We look for a crystal among 9 films that contain carbon with an electron affinity of 3.7 eV. A result within 0.1 eV counts. Each candidate is calculated on its own with WC in SIESTA. The crystal structures were relaxed with PBEsol before these calculations. Earlier calculations give the band gap for each candidate. They are listed in the table below.

| candidate | crystal structure | film | band gap (eV) |
|---|---|---|---|
| SiC(110) | zinc blende | 6.2 Å, H-capped | 2.409 |
| VGaC2(11-20) | P6_3mc | 6.6 Å | 0.501 |
| Al4C3(11-20) | R-3m | 8.3 Å | 0.932 |
| In2TeC(11-20) | R3m | 5.9 Å | 0.335 |
| SnGeSiC(11-20) | R3m | 3.7 Å | 0.823 |
| Si5C(100) | Imm2 | 3.5 Å | 0.841 |
| SnC(110) | zinc blende | 10.7 Å, H-capped | 1.752 |
| Ga3InC3(11-20) | P-6m2 | 3.4 Å | 0.519 |
| Al2TeC(11-20) | R3m | 7.3 Å | 0.754 |

For films that contain carbon, earlier results show that the band gap and the electron affinity mostly move in opposite ways. So a larger band gap points to a smaller electron affinity. I chose candidates with this in mind.

First we calculate VGaC2(11-20). It gives 3.9 eV.

That value is too high. We move to a larger band gap and take Al2TeC(11-20), whose band gap is 0.754 eV. The result is 3.8 eV.

It meets the target within the tolerance. The search needed two runs to find this crystal.